## Finding a crystal with the right density among crystals that contain oxygen

We want to find, among 11 crystals that contain oxygen, a crystal with a density of 3.51 g/cm³, allowing 0.10 g/cm³ either way. The density is calculated for one candidate after another with PBE in the unnamed plane-wave code. Each candidate's mean atomic mass is known in advance and appears in the table.

| candidate | structure | mean atomic mass (u) |
|---|---|---|
| Ga4O | P6/mmm | 58.98 |
| GeSb3O2 | P4/mmm | 78.32 |
| Cd5O2 | P-3m1 | 84.86 |
| Te4O | P-43m | 105.28 |
| SnO2 | Ama2 | 50.24 |
| Cd3Cl3O | Pm-3m | 65.65 |
| BaZrO3 | I4/mcm | 55.31 |
| Ta2B2O | P4/mmm | 79.90 |
| Zr2Pb2O3 | I4/mmm | 92.12 |
| GdRuAsO | P4/nmm | 87.31 |
| Zn4As3O | R-3m | 62.79 |

Among crystals that contain oxygen, earlier results show that the density is mostly higher when the mean atomic mass is higher. This guides our choice of candidate.

1. To begin, we take GeSb3O2, which gives 5.68 g/cm³.
2. Too high. The next candidate should have a lower mean atomic mass, so we take Ga4O, at 58.98 u, and get 5.19 g/cm³.
3. The result is above the target. Following the rule of thumb, we move to a lower mean atomic mass and choose SnO2 (50.24 u), which gives 3.58 g/cm³.

This crystal matches the target closely enough, and the search is complete.